Question: at which pressure does the mean nearest-neighbour distance of BN (wurtzite) reach 1.5487 Å, within 0.0006 Å? We answer this with MACE-MPA-0 calculations in MACE. Runs are only possible at 0, 2.5, 5, 7.5 and 10 GPa.

The first run, at 7.5 GPa, gives 1.5510 Å. So far the result is too high. From physics, pressure usually brings the atoms closer together. The next setting is chosen on the side this points to. 10 GPa gives 1.5483 Å. That is within the tolerance of the target. The search ends here.